The question is which of 8 films that contain lithium has an ionisation energy of 5.13 eV, within 0.10 eV. Candidates were calculated one after another with PBE0@PBE using GPAW 26.7.0. The structures used had been relaxed beforehand with r2SCAN.

The band gap of each candidate, as known from earlier calculations, is listed in the following table.

```
candidate,crystal structure,film,band gap (eV)
Ba2Li2CS(11-20),P-6m2,8.3 Å,1.005
Li3ICl2(110),I4/mmm,11.0 Å,6.482
LiSi2N3(110),Cmc2_1,13.8 Å,5.782
Li4HN(001),I4_1/a,12.3 Å,2.581
Li5AlO4(010),Pmmn,9.6 Å,5.349
Li2SiO3(110),Cmc2_1,4.7 Å,6.178
Li2CN2(100),I4/mmm,5.5 Å,5.047
LiH(001),rock salt,4.0 Å,3.803
```

For films that contain lithium, earlier results indicate that the ionisation energy is mostly higher where the band gap is larger. This was taken into account when the candidates were chosen. The calculation for LiSi2N3(110), taken first, gave 6.74 eV. Too high a result led to the choice of a crystal with a smaller band gap, namely LiH(001) (3.803 eV), which yielded 5.09 eV. Since the result corresponds to the target of 5.13 eV, this crystal was taken as the one sought.